This search asks which of 11 crystals that contain selenium reaches a transverse speed of sound of 1.6 km/s, within 0.1 km/s. We use PET-OMAD-S in UPET and calculate one candidate at a time. Here are the candidates with their mean atomic mass, which is known in advance.

```
candidate,mean atomic mass (u)
ZrHfSi2SeS (Imm2),72.8
PdSeS (P2_1/c),72.5
Be2TeSe (I-42d),56.1
Ga2Tl2Te3Se (Cmmm),126.2
Zn2CdSe2S (Cm),72.2
ZnCd2Se3 (P3m1),87.9
Al2Ga2Se5S (Cm),62.0
ZnPbSe2 (R-3m),107.6
LiMoSe2 (R-3m),65.2
Zn3Be2Te3Se2 (R3m),75.5
Cd4Te2SeS (Pm),102.0
```

A useful guide here comes from earlier results for crystals that contain selenium. In these, a higher mean atomic mass is mostly found together with a lower transverse speed of sound, and we chose candidates accordingly.

Our first choice is ZnCd2Se3, with a calculated transverse speed of sound of 1.8 km/s.

That is too high. The next candidate should have a higher mean atomic mass, so we choose Cd4Te2SeS, with 102.0 u, and obtain 1.6 km/s.

So this is the crystal that was sought, and the search ends at this point.